This search seeks the pressure for which ZnHgSe2 (P3m1) has a lattice parameter a of 4.2393 Å, with a tolerance of 0.0020 Å. Each run is a PBE calculation performed in SIESTA 5.4.2. Within this study, a crystal can be evaluated at 0, 0.5, 1 and 1.5 GPa only.

The first run, at 1.5 GPa, gives 4.2227 Å. So far the value is too low. It is known that pressure usually shortens the lattice parameters. The search therefore moves to 0.5 GPa, and the result is 4.2560 Å. Drawing a straight line through the two most recent points, one expects the target at roughly 1.00 GPa. The run at 1 GPa, the nearest available setting, gives 4.2395 Å. This agrees with the target of 4.2393 Å within the tolerance, and the search ends after three runs.

All runs of this study are tabulated below in the order of their execution.

```
pressure (GPa)   a (Å)
1.5             4.2227
0.5             4.2560
1               4.2395
```